On the choice of thickness of a film with (110) faces for a given mean nearest-neighbour distance of BaTe (rock salt)

Calculations with PET-OMAD-S+D3(BJ), performed in UPET 0.3.1, are used to determine the thickness of a film with (110) faces at which the mean nearest-neighbour distance of BaTe (rock salt) equals 3.279 Å to within 0.005 Å. Calculations are available only at the following settings: 4.9, 9.8, 14.7 and 19.7 Å.

The initial setting is 9.8 Å. This gives 3.335 Å. As the result exceeds the target and its dependence on the setting is not yet known, a second point is taken at 4.9 Å, which gives 3.281 Å. With this result inside the tolerance, the search is complete after two runs.